Our aim was to find a candidate among 14 point defects in crystals that contain germanium with a maximum gap near the Fermi level within 0.1 eV of 1.1 eV. The calculations were done one crystal at a time in VASP 6.6.1 with r2SCAN+rVV10.

For each candidate, the distance to the site's neighbours is known from previous calculations:

| candidate | crystal structure | defect | mean distance to neighbours (Å) |
|---|---|---|---|
| Sc4GeTe7 | P-3m1 | As-doped, cell of 36 atoms | 2.8445 |
| Ge2Bi2Te5 | P-3m1 | As-doped, cell of 36 atoms | 2.9053 |
| GeSnSeS | Pm | 25% Bi | 2.9045 |
| GeAsSe | – | Ga-doped, sheet, cell of 24 atoms | 2.4486 |
| Ge4TeSeS2 | Pm | 12.5% Ga | 2.5820 |
| GeSb4Te7 | P-3m1 | Bi-doped, cell of 48 atoms | 3.1346 |
| GeSb2Se4 | – | As-doped, sheet, cell of 28 atoms | 2.7090 |
| ScGeBiTe4 | R3m | Ga-doped, cell of 28 atoms | 3.2539 |
| ScGe2SbTe5 | P3m1 | 5% Cl | 3.0349 |
| GeSb2Te4 | R3m | Sn-doped, cell of 28 atoms | 3.0905 |
| GeSe | Pnma | Zn-doped, cell of 32 atoms | 2.3761 |
| Ge4SnTe4S | R3m | Sb-doped, cell of 30 atoms | 2.7687 |
| GeSb2Te2Se2 | R3m | Cl-doped, cell of 28 atoms | 3.0655 |
| PdGeS3 | C2/m | 25% Pt | 2.3281 |

For point defects in crystals that contain germanium, a larger distance to the site's neighbours usually goes along with a smaller maximum gap near the Fermi level, based on earlier results. This helped us choose the next candidate.

The first candidate is As-doped Sc4GeTe7, and its maximum gap near the Fermi level comes out as 0.6 eV. That falls short of the target. Moving to a smaller distance to the site's neighbours, we tried Ge4TeSeS2 with 12.5% Ga at 2.5820 Å, which gives 0.2 eV. The result for Ge4TeSeS2 with 12.5% Ga is further from the target than before, which the rule of thumb did not predict. The distance to the site's neighbours is only part of the story, and the search goes on. Since the result was too low, the search moved to PdGeS3 with 25% Pt, a crystal with a smaller distance to the site's neighbours of 2.3281 Å. Its value was 1.3 eV. Following a straight line through the last two points, the target should be at a distance to the site's neighbours of roughly 2.3743 Å. Zn-doped GeSe (2.3761 Å) is the closest remaining candidate, and it gives 1.1 eV. This matches 1.1 eV within the tolerance, so the search is over.